At what uniaxial strain along z does the volume per atom of CdSe (zinc blende) reach 29.25 Å³, within 0.04 Å³? This is determined by calculations with r2SCAN in the unnamed plane-wave code. Only the settings 0, +0.5, +1, +1.5, +2, +2.5 and +3 % are available for runs.

A first run is made at 0 %. It gives 28.84 Å³. The value obtained is too low. Physically, stretching a crystal usually gives it more volume. The search accordingly proceeds to +1.5 %, with a result of 29.27 Å³. Since this is within the tolerance, the search is closed, having taken two runs in total.